Locating the biaxial strain in the (001) plane at which Al3InAs2P2 (Pm) attains a given volume per atom

The aim here is to find the biaxial strain in the (001) plane for which Al3InAs2P2 (Pm) has a volume per atom of 24.079 Å³, within 0.040 Å³, using SevenNet-0 calculations in SevenNet. Runs are limited to 0, +0.8, +1.6 and +2.4 %, and no intermediate settings are available.

A first calculation is made at 0 % and gives 23.348 Å³. So far the value is too low. It is known that stretching a crystal usually gives it more volume. The search therefore moves to +0.8 %, which gives 23.585 Å³. A linear estimate from the last two results places the target near +2.47 %. We therefore run at +2.4 %, the closest available setting, and obtain 24.062 Å³. This lies within the tolerance, and the search is complete after three runs in total.